# Searching among crystals that contain aluminium for a wanted band gap

Among 14 crystals that contain aluminium, I searched for the one whose band gap is 5.14 eV, with a tolerance of 0.20 eV. I calculated the band gap for each candidate in turn using r2SCAN in VASP. The crystal structures used here had already been relaxed with PBE. For every candidate the mean atomic mass was known beforehand, as shown in the table.

```
candidate	mean atomic mass (u)
LaAlO3 (R-3c)	43
TaAlCo2 (P4/mmm)	81
Al2NiCu (R3m)	44
AlCoRuSn (P4mm)	76
Al4SbP3 (R3m)	40
AlGaIn2Sb4 (R3m)	102
YAlSi2O7 (C2/m)	26
InAlN2 (Pna2_1)	42
Al2InBN4 (Pm)	29
ScAl2InN4 (P3m1)	34
Zn2Al2GaInO8 (Pm)	36
La2YAlO6 (P4/mmm)	49
LuYAl2O6 (P4/mmm)	41
Al3Ga3Sb5N (Pmm2)	76
```

Earlier results for crystals that contain aluminium show that those with a higher mean atomic mass mostly have a smaller band gap. I used this to guide my choice.

For Al4SbP3, the first candidate, I got a band gap of 0.38 eV. Because the result was too low, I looked for a lower mean atomic mass and chose Al2InBN4 at 29 u. I got 2.64 eV. Since the result was below the target, I moved to a lower mean atomic mass and tried YAlSi2O7 (26 u), which gave 5.19 eV. That meets the target of 5.14 eV within the tolerance, so this is the crystal I wanted, found after three runs.